Finding the pressure that gives LiAlSi (half-Heusler) a chosen mean nearest-neighbour distance

For LiAlSi (half-Heusler), which pressure gives a mean nearest-neighbour distance of 2.5101 Å, within 0.0060 Å? We answer this with calculations in SevenNet 0.13.0, using SevenNet-l3i5. A run may be requested at 0, 2.5, 5, 7.5 and 10 GPa, but not at any other setting.

A first calculation at 2.5 GPa yields 2.5404 Å. The current value is too high. It is known that pressure usually brings the atoms closer together, so the appropriate next step is 5 GPa, for which the value is 2.5122 Å. The value lies inside the tolerance, so the search finishes with two runs.